Using the unnamed code with PBE, a series of runs for ZrO2 (P4_2/nmc) was made to locate the isotropic strain that gives a shortest interatomic distance of 2.063 Å to within 0.001 Å. Only the settings -2.74, -1.53, -1.14, 0, +1.28 and +2.75 % were accessible in the calculations.

At 0 %, the initial value is 2.077 Å. It is known that stretching the lattice lengthens the bonds. With the current value too high, -2.74 % is chosen next and yields 2.063 Å. The result meets the target of 2.063 Å within the tolerance, which ends the search.